Finding the biaxial strain in the (001) plane that gives Sr2NbRuO6 (I4/m) the wanted volume per atom

For Sr2NbRuO6 (I4/m) we search for the biaxial strain in the (001) plane that gives a volume per atom of 12.37 Å³ within 0.03 Å³. Each run is a SevenNet-l3i5 calculation in SevenNet. Only -4.5, -3, -1.5 and 0 % are available as settings for a run.

Starting point: 0 %, which gives 13.07 Å³. The value so far is too high. Since stretching a crystal usually gives it more volume, the next setting to try is -1.5 %, which gives 12.84 Å³. A linear estimate from the last two runs points to about -4.6 %. We run at the closest available setting, -4.5 %, and get 12.39 Å³. This is within the tolerance, and the search is complete after three runs.

The runs described above are listed below in the order in which they were made.

| strain (%) | volume per atom (Å³) |
|---|---|
| 0 | 13.07 |
| -1.5 | 12.84 |
| -4.5 | 12.39 |